# Finding the strain along [111] under uniaxial stress that gives CoSi2 (fluorite) a chosen minimum optical phonon frequency

For CoSi2 (fluorite), we search for the strain along [111] under uniaxial stress at which the minimum optical phonon frequency equals 297 cm⁻¹ within 1 cm⁻¹. All runs use PET-OMat-S in UPET 0.3.1. Runs are possible at 0, +1, +2 and +3 %, and at no other setting.

At 0 %, the first calculation yields 319 cm⁻¹.

We start at the end of the available settings, and the value comes out too high. The remaining settings all lie on one side, so we take +1 % next and find 309 cm⁻¹.

Through the last two results, a straight line hits the target near +2.2 %. At +2 %, the nearest setting we can use, we get 304 cm⁻¹.

A linear estimate puts the target at about +3.4 %. The closest available setting is +3 %, which yields 297 cm⁻¹.

We accept this result, since it falls within the tolerance around the target 297 cm⁻¹. The search ends after four runs.